## Tuning the minimum direct gap of Al2GaP2N (P3m1) by biaxial strain in the (0001) plane

We determine the biaxial strain in the (0001) plane for which the minimum direct gap of Al2GaP2N (P3m1) equals 0.44 eV within 0.01 eV, and we do so by running r2SCAN calculations in VASP. We can only run the calculations at -2.25, -1.5, -0.75 and 0 %.

The first run, at 0 %, gives 0.55 eV.

I start at one end of the range, and the result is too high. This leaves settings on one side only. With −1.5 %, the value becomes 0.45 eV.

With 0.45 eV at −1.5 %, the search reaches its target. It needs two runs.